## Search over biaxial strain in its plane for a target band gap in GeS (single layer)

Calculations with r2SCAN in GPAW 26.7.0 were used to establish at which biaxial strain in its plane the band gap of GeS (single layer) comes to 2.108 eV, with a tolerance of 0.010 eV. All structures were relaxed beforehand with PBE, and these geometries were kept for the present calculations. No settings other than -0.5, 0, +0.5 and +1 % are accessible in the calculations.

The first run, at 0 %, gave 1.997 eV. As the result lies below the target and the trend is not yet known, a second point was calculated at +1 %, with the result 2.115 eV. This lies within the tolerance, and the search was completed. An exact value of 2.108 eV would be expected at approximately +0.941 %, by interpolation between the runs.